Using MACE-MPA-0+D3(BJ) in MACE 0.3.16, the biaxial strain in the (0001) plane was adjusted from run to run to bring the mean nearest-neighbour distance of Sn4TeS7 (P3m1) to 2.618 Å, within 0.002 Å. The available settings are limited to -1.5, 0, +1.5 and +3 %.

The first run, at −1.5 %, gives 2.589 Å. The value so far is too low. Since stretching a crystal usually moves its atoms apart, the next run used 0 %, which gave 2.603 Å. On a straight-line estimate the target falls at about +1.6 %, so the next run is at the nearest setting, +1.5 %. It gives 2.619 Å. This is within the tolerance of the target, so the search ends here.

For reference, the runs are summarised below in the order in which they were performed.

| strain (%) | mean nearest-neighbour distance (Å) |
|---|---|
| −1.5 | 2.589 |
| 0 | 2.603 |
| 1.5 | 2.619 |